At which share of In replaced by Al does the lattice parameter c of GaInSbAs (P2) come to 5.923 Å, within 0.010 Å? We answer this with calculations using PBEsol in GPAW. We restrict the calculations to the settings 0, 33.3, 66.7 and 100 %, since the setup admits no others.

At 66.7 %, the first calculation yields 5.983 Å. This is too high, and one run does not show which way to go, so we make a second run at 0 %. It gives 6.134 Å.

From a linear estimate through the last two points, the target lies at about 93 %. At the nearest setting, 100 %, we find 5.917 Å. The result meets the target of 5.923 Å within the tolerance, so the search stops here.